**Reaching a target strain normal to the plane for Cr2GaAuO4 (C2/m) by adjusting the biaxial strain in the (001) plane**

Which biaxial strain in the (001) plane gives Cr2GaAuO4 (C2/m) a strain normal to the plane of −0.9 %? We accept any result within 0.2 %. To find out, we run SevenNet-0 calculations in SevenNet. Only the following settings can be chosen for a run: -2, -1, +1 and +2 %.

Let us start with −2 %. The result is 1.8 %.

The current value is too high. Here the physics helps, since a crystal that is stretched in a plane usually gets thinner across it. The next setting is therefore +1 %. It gives −0.8 %. That is what we wanted. The target of −0.9 % is reached within the tolerance, and the search ends after two runs.